**Searching crystals that contain indium for a wanted formation energy**

The question: which of 11 crystals that contain indium has a formation energy of −0.927 eV/atom, within 0.030 eV/atom? The formation energy is calculated with PET-MAD-S 1.6+D3(BJ) in UPET 0.3.1, one candidate at a time.

The volume per atom of every candidate is known from earlier calculations. Here they are.

| candidate | structure | volume per atom (Å³) |
|---|---|---|
| InB5PN5 | Cm | 12.64 |
| Ga3InN4 | P3m1 | 12.28 |
| GaInSb2 | Cc | 31.39 |
| In2Ag2Te3Se | C2 | 31.81 |
| In3AuP2Te2 | P-4m2 | 28.82 |
| Al5InN6 | R3 | 11.08 |
| Al4In3As2P5 | Cm | 22.92 |
| In2S3 | R-3c | 21.94 |
| Ga3InTe4 | P3m1 | 31.44 |
| In4SbAsP2 | P-4m2 | 28.10 |
| GaInAs2 | Cm | 25.14 |

Among crystals that contain indium, a larger volume per atom mostly goes with a higher formation energy. Earlier results show this. It guides which candidate to try next.

1. The first candidate is Al5InN6. Its formation energy comes out as −1.406 eV/atom.
2. The last result is too low. So the next candidate has a larger volume per atom: In2S3, at 21.94 Å³. It gives −0.839 eV/atom.
3. Above the target, so we move to a smaller volume per atom. InB5PN5 (12.64 Å³) yields −0.947 eV/atom.

That crystal meets the target of −0.927 eV/atom. The search ends after three runs.